Calculations with PBEsol in VASP are made for one candidate at a time, to find which of 13 crystals of space group R-3m has a maximum zone-centre phonon frequency without LO shift of 634 cm⁻¹ within 20 cm⁻¹. Earlier calculations give the following values of the bulk modulus for the candidates.

```
candidate  bulk modulus (GPa)
NaInSe2                    42
Ge3SnTe4                   53
KLuF4                      61
ScInS2                     54
ZnGeN2                    215
LaHfN2                    201
RbBiTe2                    27
Mg2Pt3O8                  141
Sr2BrN                     50
Hf2Ni3S2                  159
CsYSe2                     39
GaCuO2                    167
K4HgAs2                    16
```

Earlier results for crystals of space group R-3m show that a higher bulk modulus mostly goes with a higher maximum zone-centre phonon frequency without LO shift. This is used to guide the choice.

GaCuO2 is calculated first and yields 705 cm⁻¹. Since the target has been exceeded, Mg2Pt3O8 is chosen for its lower bulk modulus of 141 GPa, and it gives 616 cm⁻¹. The target is met by this crystal, so no further candidates are examined.